Calculations with LDA in GPAW 26.7.0 were used to locate the strain along [0001] under uniaxial stress at which the Fermi velocity of CoNiTe2 (P-3m1) came to 3.44 ×10⁵ m/s, within 0.01 ×10⁵ m/s. The calculations were carried out on structures relaxed with PBE. Only the settings -2, -1, 0, +1 and +2 % were available for the calculations.

A first calculation was performed at 0 % and yielded 3.34 ×10⁵ m/s. With the value below the target and only one run available, the direction was unknown. A second run at -2 % gave 3.44 ×10⁵ m/s. The target of 3.44 ×10⁵ m/s was thus met within the tolerance, and no further runs were made.